Search among 8 crystals of two elements for a minimum direct gap of 2.21 eV within 0.07 eV, calculating one candidate at a time with revTPSS in VASP 6.6.1. The input structures are HSE06 relaxed structures.

Known mean atomic mass of the candidates:

| candidate | structure | mean atomic mass (u) |
|---|---|---|
| Ta2O5 | Pbam | 63.13 |
| ZnS | R3m | 48.72 |
| ZnTe | R3m | 96.49 |
| SnO2 | Pa-3 | 50.24 |
| ZnSe | R3m | 72.18 |
| ZrO2 | Pca2_1 | 41.07 |
| Ta2O5 | Cmmm | 63.13 |
| GeN2 | Pa-3 | 33.55 |

The choice is guided by earlier results for crystals of two elements: where the mean atomic mass is higher, the minimum direct gap is mostly smaller. The first candidate, GeN2, gives 3.26 eV. The result is too high, so ZnS follows, its mean atomic mass higher at 48.72 u. Result 2.25 eV. This crystal meets the target of 2.21 eV within tolerance. Search ends.